**Screening crystals that contain aluminium by transverse speed of sound**

The question is which of 9 crystals that contain aluminium reaches a transverse speed of sound of 3.75 km/s, to within 0.07 km/s. Each candidate is calculated separately with PET-OMat-S+D3(BJ), using UPET. For every candidate, the mean atomic mass is already known. It is listed in the table below.

| candidate | structure | mean atomic mass (u) |
|---|---|---|
| Al2GaSbP2 | P3m1 | 51.23 |
| AlP | R-3m | 28.98 |
| AlGaInP3 | Cm | 50.74 |
| AlGa2Sb2As | Imm2 | 80.81 |
| Sr2AlIn3S8 | Pm | 57.37 |
| Sc2AlIn2N5 | Cm | 41.66 |
| Al3SbAs2 | P3m1 | 58.76 |
| AlGa3In2N6 | P31m | 45.82 |
| ScAlIn4N6 | Pm | 51.27 |

For crystals that contain aluminium, earlier results give a useful rule: when the mean atomic mass is higher, the transverse speed of sound is mostly lower. The choice below follows this rule.

The first candidate is AlP. Its transverse speed of sound comes out as 4.27 km/s.

This is too high, so the next candidate should have a higher mean atomic mass. We take AlGa3In2N6, whose mean atomic mass is 45.82 u. It gives 3.80 km/s.

This crystal meets the target of 3.75 km/s within the tolerance. The search ends here, after two runs.